Step by step: choosing the biaxial strain in the (001) plane for a wanted density in Ba2ZrTiO6 (Fm-3m)

In this example we wanted to know at which biaxial strain in the (001) plane the density of Ba2ZrTiO6 (Fm-3m) reached 6.11 g/cm³, within 0.01 g/cm³. We answered this with rigid-ion Morse calculations in LAMMPS. We restricted ourselves to 0, +0.5, +1 and +1.5 %, because no calculations could be carried out at any other setting.

The first run, at 0 %, gave 6.17 g/cm³. At this point the value was too high. We knew that stretching a crystal usually lowers its density, so we chose +1 % as the next setting, on the side that this pointed to. It gave 6.11 g/cm³. That was close enough, and the search ended here.